This example shows how to search 8 films with (010) faces that contain bromine for a surface energy of 0.090 J/m², to within 0.010 J/m², by calculating the surface energy of one candidate at a time with PBEsol in GPAW.

From earlier calculations we already know the mean nearest-neighbour distance of each candidate:

```
candidate        crystal structure    film  mean nearest-neighbour distance (Å)
AgBi2S3Br(010)              P2_1/m  10.0 Å                                2.575
CsPbBr3(010)                  Pnma   6.8 Å                                2.980
In2IBr(010)                   Amm2   9.3 Å                                3.029
Li4BrCl3(010)                 C2/m   5.5 Å                                2.482
CsRbSiI5Br(010)               Imm2  15.9 Å                                2.865
GaAgAsBr(010)                   Cc   8.3 Å                                2.467
LiAg2Br3(010)                 Cmmm   8.4 Å                                2.755
YTlBr4(010)                   Cmmm   5.2 Å                                2.843
```

Among films with (010) faces that contain bromine, a larger mean nearest-neighbour distance has mostly gone with a lower surface energy in earlier results, and this helps us decide what to try next.

We begin with LiAg2Br3(010), which gives a surface energy of 0.170 J/m². Since the value is too high, we look for a larger mean nearest-neighbour distance. CsRbSiI5Br(010) has 2.865 Å, and its result is 0.087 J/m². This lies within the tolerance, so we have found our crystal after two runs.